**Tuning the mean nearest-neighbour distance of Ge (diamond) by shear strain between [110] and [001]**

The target is a mean nearest-neighbour distance of 2.4500 Å for Ge (diamond), to within 0.0010 Å. The setting varied is shear strain between [110] and [001], and each run uses PET-MAD-S 1.6 in UPET. Runs exist for 0, +1.2, +2.4 and +3.6 % only.

At 0 %, the starting point, the result is 2.4632 Å.

Too high a value at the very first setting, which lies at one end of the range, leaves settings on one side only. Of these, +1.2 % is tried next and gives 2.4564 Å.

Drawing a straight line through the two latest results puts the target near +2.3 %. At +2.4 %, the nearest setting, the result is 2.4501 Å.

That result meets the target of 2.4500 Å within the tolerance, so no further runs are needed.

All runs are collected in the following table, in the order carried out.

```
strain (%)  mean nearest-neighbour distance (Å)
0                                        2.4632
1.2                                      2.4564
2.4                                      2.4501
```